### Screening crystals that contain magnesium for a wanted value of the minimum direct gap

The minimum direct gap is to be calculated with LMBJ in VASP 6.6.1, one crystal at a time, until one of 8 crystals that contain magnesium is found with a value of 1.1 eV, within 0.2 eV. Before these calculations, the crystal structures had been relaxed with r2SCAN.

Known values of the mean atomic mass for the candidates are as follows.

| candidate | mean atomic mass (u) |
|---|---|
| MgHg3O4 (P-4m2) | 86.3 |
| MgZn3O4 (P-4m2) | 35.6 |
| Mg6Te5Se (C2/m) | 71.9 |
| MgCu2GeTe4 (I-42m) | 91.8 |
| SrMg2O3 (Immm) | 30.7 |
| MgAl2O4 (spinel) | 20.3 |
| MgCd3O4 (P-4m2) | 53.2 |
| MgZn3O4 (R-3m) | 35.6 |

In earlier results for crystals that contain magnesium, those with a higher mean atomic mass mostly had a smaller minimum direct gap. This trend is used to decide which candidate to try next.

We start with MgZn3O4 (R-3m). Its minimum direct gap comes out as 3.7 eV. The value is too high. We move to a higher mean atomic mass and take Mg6Te5Se (71.9 u), which gives 1.2 eV. With this the search is complete. This crystal meets the target of 1.1 eV within the tolerance.